Which biaxial strain in the (100) plane sets the effective hole mass of AlGaO3 (Cm) to a given value

The aim is the biaxial strain in the (100) plane at which AlGaO3 (Cm) has an effective hole mass of 3.690 mₑ (tolerance 0.010 mₑ). Runs were done with PBEsol in VASP 6.6.1. Only 0, +1, +2 and +3 % can be run, and nothing in between.

I began at +1 % and got 3.422 mₑ. That is too low, and one run does not show which direction helps, so I ran +2 % as well: 3.640 mₑ. The change was in the right direction but too small. A run at +3 % gives 3.687 mₑ. That is close enough to 3.690 mₑ to be within the tolerance, so no further runs are needed.